Which of 12 crystals that contain niobium reaches a minimum direct gap of 1.4 eV, within 0.1 eV? To answer this, the minimum direct gap is computed with PBEsol in SIESTA for one candidate at a time.

Earlier calculations already provide the mean nearest-neighbour distance for every candidate, and these values are collected in the following table.

```
candidate   structure  mean nearest-neighbour distance (Å)
LaYTaNbO8          P2                               1.9897
Nb2O5            Pbam                               1.8557
NbCu3Te2S2       Cmm2                               2.3943
Ta3NbO10         Pmm2                               1.9277
Li2TaNbO6        P4/m                               2.0491
K2NaNb3S9        P3m1                               2.4975
NbCu3Te3Se        R3m                               2.5116
NbInO4           Cmmm                               2.0074
LaScTaNbO8         P2                               1.9736
TaNbO5           C2/m                               1.9291
TaNbO5             Pm                               1.9239
Li3NbO4         I-42m                               1.9081
```

Since, among crystals that contain niobium, the minimum direct gap has mostly been smaller where the mean nearest-neighbour distance is larger, the workflow takes this into account when choosing the next candidate. Beginning with Li3NbO4, the workflow obtains a minimum direct gap of 5.2 eV. This is too high, so the next candidate should have a larger mean nearest-neighbour distance. The choice is NbCu3Te3Se, whose mean nearest-neighbour distance is 2.5116 Å, and it gives 1.4 eV. This crystal is therefore the one the search was looking for, and the search ends after two runs.